The biaxial strain in the (100) plane is sought at which the volume per atom of Bi2TeO6 (Cmce) comes to 13.55 Å³, to within 0.03 Å³. Runs use GAM with VASP. The answer is limited to the computed settings, which are -3, -2, -1 and 0 %.

The search begins at 0 % with a result of 14.13 Å³. So far the value is too high. It is known that stretching a crystal usually gives it more volume. Accordingly −1 % is tried next and yields 13.93 Å³. The last two results, joined by a straight line, point to about −2.9 %. At −3 %, the nearest setting, the result is 13.55 Å³. This value is close enough to 13.55 Å³, so no further runs are needed. Total: three runs.